This search looks for the biaxial strain in its plane that gives WSeS (single layer) a band gap of 1.5 eV, to within 0.1 eV. Each run is an HSE06@PBE calculation in GPAW. Structure relaxation was done earlier, with PBE. Runs can be made at 0, +0.8, +1.6 and +3.2 % only.

The first run is made at 0 %. The result is 2.2 eV.

A result that is too high at an extreme setting leaves settings on one side only. The search therefore continued with +0.8 %. This run gave 2.1 eV.

The value moved toward the target but did not reach it. So +1.6 % is tried next. It gives 1.9 eV.

The last two runs define a straight line. It meets the target at about +3.20 %. The next run is at +3.2 %, the nearest setting. The result is 1.5 eV.

This is within the tolerance, and the search ended.